## Picking one of the crystals with the fluorite structure by its static permittivity

Which of 11 crystals with the fluorite structure has a static permittivity of 35.01, within 1.00? To find out, I calculated the static permittivity for one candidate at a time. I used PBEsol in VASP.

Earlier calculations provide the band gap of all candidates. These values are listed below.

```
candidate  band gap (eV)
HfO2                3.75
SrCl2               5.23
SrH2                0.49
SrF2                6.84
CdF2                2.89
MgF2                6.27
BaH2                1.08
TiO2                1.07
CaF2                7.20
SiO2                1.89
SrBr2               4.11
```

Among crystals with the fluorite structure, a larger band gap mostly goes with a lower static permittivity. This is known from earlier results. It helps us choose the next candidate.

1. I started with HfO2. The calculation gives 33.77.
2. Since the value is too low, the search moves to a smaller band gap. The next candidate is SiO2, with 1.89 eV. It gives 35.11.

This crystal meets the target. No further candidates need to be checked.